The task: among 10 sheets that contain zirconium, find one whose band gap is 0.516 eV, within 0.040 eV. We run vdW-DF-C09 in SIESTA 5.4.2 for one crystal at a time.

From earlier calculations, each candidate has a known mean nearest-neighbour distance. The table collects them.

| candidate | form | mean nearest-neighbour distance (Å) |
|---|---|---|
| ZrTeSe | single layer | 2.75 |
| Zr3SnS8 | single layer | 2.57 |
| ZrHf2Se6 | single layer | 2.67 |
| ZrNCl | 2 layers | 2.33 |
| ZrHf2Se3S3 | 2 layers | 2.58 |
| ZrWSe4 | single layer | 2.60 |
| SrZrTe6 | single layer | 3.09 |
| ZrSeS | 3 layers | 2.60 |
| ZrHf2S6 | single layer | 2.54 |
| ZrSnSe3S | single layer | 2.62 |

Earlier results give us a rule of thumb for sheets that contain zirconium. When the mean nearest-neighbour distance is larger, the band gap is mostly smaller. This guides which candidate we try.

The first candidate is ZrSeS. Its band gap comes out as 0.355 eV. The result is too low. We move to a smaller mean nearest-neighbour distance and take ZrHf2S6 (2.54 Å). It gives 1.012 eV. The linear estimate from the last two results is a mean nearest-neighbour distance of about 2.59 Å. ZrHf2Se3S3, at 2.58 Å, is the nearest one left. Its result is 0.537 eV. So the search ends here, after three runs. This is the crystal we wanted.